# Pt2Si (I4/mmm): setting the mean nearest-neighbour distance by adjusting the biaxial strain in the (100) plane

To find the biaxial strain in the (100) plane at which Pt2Si (I4/mmm) has a mean nearest-neighbour distance of 2.466 Å (within 0.001 Å), I did a series of r2SCAN runs with the unnamed plane-wave code. The set-up only allows runs at 0, +1.2, +2.4 and +3.6 %, so I can't check any intermediate values.

Starting at 0 %, I obtained 2.472 Å. The first run used a setting at one end of the range, and its result was too high. That leaves only the settings on one side, so I tried +2.4 % next, which gave 2.460 Å.

Going by a straight line through the two most recent runs, the target should lie near +1.2 %. I used the nearest available setting, +1.2 %, which gave 2.466 Å. That falls within the tolerance, so no further runs were needed.